Solution: choosing the share of Ru replaced by Ge that gives TiRu3O8 (Immm) its wanted volume per atom

Using SevenNet-0 in SevenNet, runs at several settings of share of Ru replaced by Ge are made until the volume per atom of TiRu3O8 (Immm) lies within 0.1 Å³ of 10.8 Å³. At settings other than 0, 33.3, 66.7 and 100 %, no runs are possible.

At 100 %, the first run gives 10.0 Å³.

Result of the first run: too low, at an extreme setting. That leaves the settings on one side only. Next: 33.3 %, which gives 10.6 Å³.

From the last two runs, a linear estimate gives about 11 %. Of the settings available, 0 % is nearest: 10.8 Å³.

The search therefore ends here, after three runs, with a result close enough to 10.8 Å³.

Below is a summary of all runs, kept in the order in which they were performed.

| share replaced (%) | volume per atom (Å³) |
|---|---|
| 100 | 10.0 |
| 33.3 | 10.6 |
| 0 | 10.8 |